**Finding a suitable band gap among films that contain silicon**

Among 13 films that contain silicon, we search for one whose band gap equals 3.0 eV to within 0.1 eV. Each candidate is calculated in turn with PBEsol in VASP 6.6.1. Each candidate's mean nearest-neighbour distance is known from earlier calculations. These values are shown below.

```
candidate       crystal structure                    film  mean nearest-neighbour distance (Å)
Mg2Si(111)           antifluorite                   7.3 Å                                 2.70
VSiC2(11-20)                  R3m                   7.7 Å                                 1.85
SiO2(010)                  Pna2_1                  14.1 Å                                 1.60
NbAl2WSi2(100)                  –  8 Å, Al at the surface                                 2.61
TiNiSi4(11-20)               R-3m                   5.5 Å                                 2.32
Mg2SiO4(010)                 Pbam                  13.2 Å                                 1.85
CaSi(001)                    Cmcm                  13.5 Å                                 2.73
SiGeO4(001)                P2_1/c                   7.0 Å                                 1.70
NbWSi4(001)              I4_1/amd                  12.0 Å                                 2.56
TiSiC2(11-20)                P3m1                   6.5 Å                                 1.87
SnSiO4(100)                   I-4                   8.0 Å                                 1.68
NiIrSiGe(110)                Pmm2                   6.8 Å                                 2.38
ZnSiN2(11-20)                P3m1                   4.6 Å                                 1.75
```

Among films that contain silicon, a larger mean nearest-neighbour distance has mostly gone together with a smaller band gap in earlier results, and the search makes use of this.

Starting with NiIrSiGe(110), we obtain a band gap of 0.0 eV.

This is too low, so a crystal with a smaller mean nearest-neighbour distance is chosen next: SiO2(010), with a mean nearest-neighbour distance of 1.60 Å. It gives 3.8 eV.

The last two results, joined by a straight line, point to a mean nearest-neighbour distance of about 1.76 Å. We take ZnSiN2(11-20), whose mean nearest-neighbour distance of 1.75 Å is closest, and obtain 1.1 eV.

From a linear estimate based on the last two results, the target should lie at a mean nearest-neighbour distance near 1.64 Å. The nearest remaining candidate, SnSiO4(100) at 1.68 Å, gives 3.0 eV.

The search thus ends with this crystal, which matches the target of 3.0 eV within the tolerance. In total it took four runs.